## Search among crystals of space group R3m for a wanted minimum direct gap

Question: which of 12 crystals of space group R3m has a minimum direct gap of 2.10 eV, within 0.08 eV? The minimum direct gap is calculated for one candidate at a time with HSE06@PBE in GPAW. The structures used here were first relaxed with PBEsol. The table gives the known mean atomic mass of each candidate.

| candidate | mean atomic mass (u) |
|---|---|
| BaSrPI | 95.7 |
| NaBiTeSe | 109.6 |
| AlBP2 | 24.9 |
| Na2Li2TeSe | 44.4 |
| In2AsP | 83.9 |
| ZnBeTeSe | 70.2 |
| AlBBiAs | 80.4 |
| NaAsTeSe | 76.1 |
| ZrHf2N4 | 72.0 |
| B2SbP | 43.6 |
| NaSbTeSe | 87.8 |
| RbIO3 | 52.1 |

The choice of candidate relies on earlier results for crystals of space group R3m, in which a higher mean atomic mass mostly came with a smaller minimum direct gap.

Starting with RbIO3, the minimum direct gap comes out as 3.44 eV. The result is too high. The next candidate is BaSrPI, with a higher mean atomic mass of 95.7 u. It gives 2.15 eV. That matches the target within tolerance. The search ends with this crystal.